### Matching a required band gap within a set of crystals that contain silicon

One candidate at a time, HSE06@PBE calculations in GPAW give the band gap of 11 crystals that contain silicon, until one reaches 3.8 eV within 0.2 eV. These calculations start from structures relaxed with another method, PBE. Already known for every candidate is the mean atomic mass, listed here:

```
candidate      structure  mean atomic mass (u)
BaSrCaMgSi2O8       P3m1                    34
Lu2SiGeO7             Pm                    51
SiSn               P-6m2                    73
SiSn                R-3m                    73
SiGeSn2O8           C2/m                    39
Y2Si3N4O3        P-42_1m                    31
SiAs2O5           Cmc2_1                    32
SiO2                  C2                    20
TaSi2AsO8          I-4m2                    37
Li6WSiO8              Pm                    24
Mg2SiGeN4           P2_1                    26
```

Among crystals that contain silicon, a higher mean atomic mass mostly goes with a smaller band gap, according to earlier results. This guides the choice of candidates. For Li6WSiO8, the first candidate, the result is 5.3 eV. To lower the result, the search moves to a higher mean atomic mass, choosing SiGeSn2O8 (39 u). Its result is 2.9 eV. The result is too low, so the next candidate has a lower mean atomic mass: Y2Si3N4O3, with 31 u. It gives 4.2 eV. Since the value is above the target, a crystal with a higher mean atomic mass is chosen next. This is SiAs2O5, at 32 u, and it gives 4.3 eV. The rule of thumb fails for SiAs2O5, whose result is further from the target. Other factors besides mean atomic mass play a part, and the search continues. With the value too high, TaSi2AsO8 follows, with a higher mean atomic mass of 37 u. It yields 3.7 eV. This crystal meets the target of 3.8 eV, found after five runs.